Target: density of 5.83 g/cm³ for ZnTe (zinc blende), within 0.01 g/cm³. Setting to vary: biaxial strain in the (001) plane. Calculations with Stillinger-Weber in LAMMPS 22 Jul 2025. We can compute at -3.6, -2.4, -1.2 and 0 % and at no other settings.

Started at -1.2 %. Result: 5.71 g/cm³.

Value too low at this point. Stretching a crystal usually lowers its density, so we try -3.6 % next. The run gives 5.83 g/cm³. This is within the tolerance of the target. The search ends.